Calculations with MACE-MPA-0+D3(BJ) in MACE were used to find at which share of Al replaced by In the density of ScAl3O6 (R3) came to 5.8 g/cm³, within 0.1 g/cm³. The available settings were limited to 0, 33.3, 66.7 and 100 %, and no runs were made at other values.

The run at 33.3 % came first and gave 4.9 g/cm³.

The result was too low, and by itself it could not show the direction to take. A run at 66.7 % followed and gave 5.8 g/cm³.

This was within the tolerance, and the search ended.